The question was at which share of Ga replaced by B the lattice parameter c of GaAlAs2 (P3m1) reached 6.429 Å, within 0.020 Å. It was answered with PBEsol calculations in GPAW. Runs were available for 0, 33.3, 66.7 and 100 %, and only for these.

Starting at 100 %, the calculation returned 6.246 Å.

The first run used a setting at one end of the range and gave a value that was too low. The search therefore moved to the only side left and tried 33.3 %, which gave 6.438 Å. This was within the tolerance, and the search ended after two runs.